Task: determine the biaxial strain in the (100) plane for which the volume per atom of La4TeSO4 (Cmmm) equals 21.30 Å³ to within 0.04 Å³, using PET-MAD-S 1.6 calculations in UPET. The runs are restricted to -0.8, 0, +0.8 and +1.6 %, and no other settings are available.

Starting at 0 %, the calculation gives 21.02 Å³. At present the value is too low. It is known that stretching a crystal usually gives it more volume, so the search moves to +1.6 %. This gives 21.54 Å³.

A linear estimate from the last two runs puts the target near +0.86 %. We take the closest setting, +0.8 %, and obtain 21.28 Å³. This is within the tolerance of the target, so the search ends here.